Question: at which strain along [1-100] under uniaxial stress does the band gap of GaSe (P-6m2) come to 2.21 eV, within 0.01 eV? I answer it with TASK calculations in GPAW. Structural relaxation was done separately, with HSE06+D3. Runs are possible at -3.6, -2.4, -1.2 and 0 % only.

I begin with 0 % and get 2.32 eV. Since the first run sat at an extreme setting and gave too high a value, only one direction is left to search. The next run used −2.4 %. It gave 2.26 eV. A linear estimate gives about −4.4 %. I take −3.6 %, the nearest setting, and get 2.21 eV. That meets the target of 2.21 eV, and I end the search.